The question addressed is which of 11 crystals of three elements has a volume per atom of 29.92 Å³, within 0.50 Å³. The volume per atom is calculated one candidate at a time with PBE in the unnamed plane-wave code. Known values of the mean atomic mass are available for every candidate, as listed here.

```
candidate	mean atomic mass (u)
AlOs2As2 (I4/mmm)	111.5
ScGa5S (P4/mmm)	60.8
La3YO6 (P3m1)	60.2
Mg2PtB6 (R-3m)	34.3
TaCl3F (Immm)	61.3
SrTaO2 (P4/nmm)	75.1
SiGe3O8 (P-4)	31.2
Ga2AsP (P3m1)	61.3
BaHf3H2 (P4/mmm)	112.5
NaAu2Pb2 (I4/mmm)	166.3
BiAsS (P4/nmm)	105.3
```

In choosing candidates, use is made of earlier results for crystals of three elements, in which a larger volume per atom was mostly found where the mean atomic mass was higher.

A first calculation was made for AlOs2As2, giving 17.06 Å³. Since the result was too low, NaAu2Pb2 was chosen next for its higher mean atomic mass of 166.3 u. A value of 30.16 Å³ was obtained. A value of 30.16 Å³, obtained for NaAu2Pb2, meets the target of 29.92 Å³, so no further candidates were calculated after two runs.